## Search for a target density of states near the Fermi level among crystals of space group Imm2 that contain carbon

To find which of 10 crystals of space group Imm2 that contain carbon has a density of states near the Fermi level of 0.376 states/eV per atom within 0.010 states/eV per atom, candidates are calculated singly with PBEsol in GPAW.

Below is the volume per atom of each candidate, taken from earlier calculations.

```
candidate    volume per atom (Å³)
Si7C3                        13.5
Zr3Hf2SiCN3                  13.2
Si3Ge2C                      16.9
Si5C                         16.3
WMoC2                        10.2
HfTaMoC3                     11.1
HfTaVC3                      10.7
Ge2Sn3C                      23.5
Hf2TiCN2                     11.1
HfTaWC3                      11.1
```

Earlier results for crystals of space group Imm2 that contain carbon show that those with a larger volume per atom mostly have a lower density of states near the Fermi level. This trend guided the choice of candidates.

The first candidate is Zr3Hf2SiCN3, with a density of states near the Fermi level of 0.315 states/eV per atom. With the value too low, the next candidate is HfTaMoC3, with a smaller volume per atom (11.1 Å³). It yields 0.381 states/eV per atom. This is the crystal sought. The search took two runs.